Finding the strain along [0001] under uniaxial stress at which SiC (wurtzite) reaches a target basal-plane lattice thermal conductivity at 300 K

For SiC (wurtzite), which strain along [0001] under uniaxial stress brings the basal-plane lattice thermal conductivity at 300 K to 473 W/(m K)? We accept a result within 7 W/(m K). Calculations are done with PBEsol, using VASP 6.6.1. The available settings are -2.4, -1.2, 0, +1.2 and +2.4 %. No other values can be run.

Starting at −2.4 % gives 587 W/(m K).

The first run used the setting at one end of the range, and its value came out too high. Only settings on one side remain, so −1.2 % is next. It gives 556 W/(m K).

The last two runs define a straight line. It meets the target at roughly +2.0 %. At +2.4 %, the nearest setting, we get 449 W/(m K).

From the last two runs, a linear estimate gives about +1.6 %. The closest setting we can use is +1.2 %. This gives 477 W/(m K).

This is within the tolerance. The search ends after four runs.